## Tuning the uniaxial stress of NbNi3 (I4/mmm) by strain along [001] under uniaxial stress

Which strain along [001] under uniaxial stress gives NbNi3 (I4/mmm) a uniaxial stress of 1.967 GPa, within 0.400 GPa? Runs with PBEsol in VASP 6.6.1 settle it. Runs are possible only at the following settings: -2, -1, +1 and +2 %.

The search starts at -2 %, with a result of -4.263 GPa.

So far the result is too low. Because more stretching needs more tensile stress, the search moves to -1 %, which gives -2.187 GPa.

A linear estimate from the last two runs puts the target near +1.0 %. The closest setting, +1 %, gives 2.234 GPa.

This is within the tolerance of the target, so the search ends.